Calculations with PBEsol in GPAW 26.7.0, made for one candidate at a time, are used to identify which of 13 crystals of space group P1 has a density of 11.780 g/cm³, within 0.300 g/cm³. Each candidate's mean atomic mass, known beforehand, is given in the following table.

| candidate | mean atomic mass (u) |
|---|---|
| AlGaInAs3 | 72.7 |
| ZnHgSnSe3S | 93.4 |
| Li2AlInSeS3 | 41.4 |
| Cu2HgSiTe3Se | 102.2 |
| Al2Ga3InSb3As3 | 80.7 |
| Zn4TeSe2S | 72.4 |
| Ge5Te2Se2S | 80.8 |
| ZrSi3Ge5Pb | 74.6 |
| RuOs3GeSn3 | 137.6 |
| Ge2SnTe3 | 107.8 |
| YScSiGeO7 | 31.5 |
| Ru3OsGeSn3 | 115.3 |
| Ga2TeSe2 | 85.0 |

Among crystals of space group P1, a higher mean atomic mass has mostly gone with a higher density in earlier results. The choice of candidate follows this. For the first candidate, Zn4TeSe2S, the density comes out as 5.277 g/cm³. A higher mean atomic mass is needed after this low result, and Ru3OsGeSn3, at 115.3 u, is calculated next, giving 11.773 g/cm³. Since its value falls within the tolerance, this crystal is the one sought.